We want a crystal with a mean nearest-neighbour distance of 3.01 Å, to within 0.03 Å, from a list of 12 crystals that contain barium. The calculations, with r2SCAN in VASP 6.6.1, go one candidate at a time.

The mean atomic mass needs no new calculation, since it is known for every candidate. Here it is.

```
candidate            mean atomic mass (u)
BaSrHfPbO6 (F-43m)                     71
Ba2SrZr2SnO9 (Cmmm)                    54
Ba2HfNbO6 (R-3m)                       64
BaCaZr2O6 (Cmmm)                       46
Ba2TaFeO6 (P4/mmm)                     61
Ba2SO (Cc)                             81
Ba3LiN (P6_3/mmc)                      87
Ba3HfSn2O9 (Cmmm)                      65
BaCaPd4Sb4 (I4/mmm)                   109
Ba2Sr2Si5Sn3 (Cm)                      79
Ba3ZrTi2O9 (P4/mmm)                    50
Ba2SrHfTi2O9 (Cmmm)                    52
```

Earlier results for crystals that contain barium show that those with a higher mean atomic mass mostly have a larger mean nearest-neighbour distance as well. This trend guides the choice among the candidates.

We start with Ba2Sr2Si5Sn3. Its mean nearest-neighbour distance is 2.78 Å. The last result lies below the target, which calls for a higher mean atomic mass. The candidate Ba3LiN, at 87 u, yields 3.00 Å. With this, the target of 3.01 Å is met within the tolerance, and the search among the crystals is over.